Looking through crystals that contain iron for a suitable formation energy

This part looks for a crystal among 8 crystals that contain iron whose formation energy is -2.2032 eV/atom, with a tolerance of 0.0200 eV/atom. Candidates are calculated one after the other with r2SCAN, using GPAW.

The mean atomic mass of each candidate is already known and is listed in the table below.

| candidate | mean atomic mass (u) |
|---|---|
| Y3Sc3FeSbP (Pm) | 68 |
| Mn3Fe3SbP2 (P-6) | 57 |
| Ti6FeTeS (P-6) | 56 |
| AlInFe2Co4 (P4/nmm) | 61 |
| CaFeBrO2 (C2/m) | 42 |
| FeCoNiPt (P4mm) | 92 |
| Fe5Ni2Pd2Pt (P4mm) | 80 |
| Zr6FeTe2 (P-62m) | 95 |

The choice of candidates was guided by a trend seen in earlier results for crystals that contain iron: those with a higher mean atomic mass mostly have a higher formation energy.

The search starts with AlInFe2Co4, which gives -0.1912 eV/atom.

The result lies above the target, so CaFeBrO2 is tried next, as its mean atomic mass is lower (42 u). It gives -2.2039 eV/atom.

Since this lies within the tolerance, this crystal is the one being searched for.